# Finding a crystal with a given Young's modulus among crystals of space group P-6m2 that contain tungsten

The task is to find, among 15 crystals of space group P-6m2 that contain tungsten, a crystal whose Young's modulus is 314.62 GPa within 10.00 GPa. We use PET-OMat-S in UPET 0.3.1 and calculate one candidate after the other.

For each candidate, the formation energy is known from earlier calculations, as shown in the table.

| candidate | formation energy (eV/atom) |
|---|---|
| W5MoN6 | −0.245 |
| TaW2Mo2C5 | −0.218 |
| Ta2WCN2 | −0.659 |
| Cr2WN3 | −0.453 |
| NbCo6W | −0.137 |
| Ta2WMoN4 | −0.732 |
| W3Mo2N5 | −0.293 |
| Cr3W2N5 | −0.433 |
| TiCo6W | −0.195 |
| NbWB4 | −0.451 |
| WMoSb2 | 0.500 |
| TiW2CN2 | −0.812 |
| AlCo6W | −0.116 |
| TaNi6W | −0.183 |
| Pt3Ru3W2 | −0.176 |

Among crystals of space group P-6m2 that contain tungsten, earlier results show the Young's modulus mostly falling as the formation energy rises: a higher formation energy usually means a lower Young's modulus. This guides the search.

Our first run is for Pt3Ru3W2, which gives 356.45 GPa.

Since we are above the target, we move to a higher formation energy and try NbCo6W, with a formation energy of −0.137 eV/atom. This gives 317.92 GPa.

That meets the target of 314.62 GPa within the tolerance, so this is the crystal we wanted.